TiCu (P4/nmm): adjusting biaxial strain in the (001) plane to obtain a required Fermi velocity

The Fermi velocity of TiCu (P4/nmm) is to be brought to 3.69 ×10⁵ m/s, within 0.01 ×10⁵ m/s, by adjusting the biaxial strain in the (001) plane. All runs use PBE in GPAW. The runs were restricted to 0, +1, +2 and +3 %, and no other settings can be evaluated.

The search begins at 0 %, which gives 3.76 ×10⁵ m/s.

An extreme setting was used for the first run, and the resulting value exceeded the target. The remaining settings all lie on one side of it. Of these, +1 % came next and gave 3.69 ×10⁵ m/s.

With 3.69 ×10⁵ m/s at +1 %, the requirement is satisfied. In all, two runs were made.